At which pressure does the lattice parameter c of SrCaAl2O6 (P4/mmm) reach 3.72 Å, within 0.01 Å? Calculations with PBE in VASP answer this. Runs can only be done at 0, 3, 6 and 9 GPa.

The search starts at 0 GPa. The result is 3.79 Å. So far the result is too high. It is known that pressure usually shortens the lattice parameters. This points to 3 GPa as the next setting, which gives 3.77 Å. By a linear estimate from the last two runs, the target lies at about 10.5 GPa. The next run uses the nearest setting, 9 GPa, and gives 3.72 Å. This is within the tolerance. The search is complete.

For reference, the runs described so far are listed below in their original order.

```
pressure (GPa),c (Å)
0,3.79
3,3.77
9,3.72
```